Matching a target volume per atom in InPd (CsCl type) by varying the pressure

We want to find the pressure at which InPd (CsCl type) has a volume per atom of 17.4 Å³, allowing a tolerance of 0.1 Å³. The calculations use PBE in Quantum ESPRESSO 7.5. Only the settings 0, 2.5, 5, 7.5 and 10 GPa were available for the runs.

At 0 GPa, the starting point, the result is 18.1 Å³. Because pressure lowers the volume per atom, a result that is too high tells us which side of the range to try next. We therefore choose 2.5 GPa and obtain 17.7 Å³.

From a straight line through the latest two values, the target falls at roughly 4.4 GPa. Running the nearest setting, 5 GPa, gives 17.4 Å³. Since this matches the target of 17.4 Å³ within the tolerance, no further runs are needed.